A series of PBE calculations in SIESTA was undertaken to establish the biaxial strain in the (100) plane at which the mean nearest-neighbour distance of LaNiBN (P4/nmm) lies within 0.0020 Å of 1.9156 Å. Runs are possible at -1.5, 0, +1.5 and +3 % and at no other settings.

The initial run was made at 0 % and produced 1.9039 Å. Because stretching a crystal usually moves its atoms apart, a value that is too low indicates which side of the range to pursue. The run at +3 % was chosen on that basis and yields 1.9170 Å. At +3 %, the result of 1.9170 Å lies within the tolerance, and the search was concluded after two runs.